**Selecting from crystals of space group P3m1 that contain oxygen by target minimum direct gap**

Among 14 crystals of space group P3m1 that contain oxygen, the task is to find a crystal whose minimum direct gap is 1.94 eV to within 0.10 eV. The minimum direct gap is calculated with PBEsol, in VASP, candidate by candidate.

The formation energy of each candidate, from earlier calculations, is listed below.

```
candidate    formation energy (eV/atom)
MgCd3Sn4O8                        −1.28
SiGe2PbO8                         −1.55
LuYBi2O6                          −2.44
ZrHfSnPb3O9                       −2.25
AuBiO2                            −0.36
YInO3                             −2.57
CaZnCdO3                          −1.74
ScGa2InO6                         −2.19
La5ScO9                           −3.47
Ba3SrTaNbO9                       −3.04
Mg2Zn3Cd3O8                       −1.58
YScO3                             −3.58
HfSiGe2O8                         −2.35
LuAlO3                            −3.23
```

For crystals of space group P3m1 that contain oxygen, earlier data link a higher formation energy to a smaller minimum direct gap in most cases, and this steers the selection.

The search starts with ZrHfSnPb3O9, which gives 2.98 eV.

As the value is above the target, Mg2Zn3Cd3O8 is chosen next for its higher formation energy of −1.58 eV/atom. It yields 0.28 eV.

The straight line through the two latest results meets the target at a formation energy near −1.99 eV/atom. The next candidate, ScGa2InO6 (−2.19 eV/atom), returns 1.96 eV.

The search ends with this crystal, which meets the target after three runs.